## Searching crystals of space group Cm for a target volume per atom

To identify which of 16 crystals of space group Cm has a volume per atom of 33.803 Å³ within 0.800 Å³, we calculate the candidates one at a time with PBEsol in the unnamed code.

The table below lists the mean atomic mass of each candidate, which is known beforehand.

| candidate | mean atomic mass (u) |
|---|---|
| Sc2AlIn2N5 | 42 |
| Ga6Sb5As | 92 |
| Ti2TaCo3 | 76 |
| In3Cu5O4 | 61 |
| Cd2PbTe2Se | 128 |
| Hf2TiVO8 | 49 |
| CaMg2ZnCd2S6 | 48 |
| Si3C | 24 |
| ScInN2 | 47 |
| Al2In4As3P3 | 69 |
| HfGe5N4O6 | 43 |
| AlGaIn4As6 | 84 |
| ZnCdTe2 | 108 |
| AlGa5AsP5 | 50 |
| ZnAu2SnSe3S | 106 |
| Al3Ga2InN6 | 35 |

Earlier results for crystals of space group Cm show that those with a higher mean atomic mass mostly have a larger volume per atom, and this trend guides the choice among the candidates.

A first calculation for In3Cu5O4 gives 15.493 Å³.

The value falls short of the target, and we choose Cd2PbTe2Se, whose mean atomic mass is higher at 128 u. It gives 34.215 Å³.

This crystal meets the requirement, and no further candidates need checking.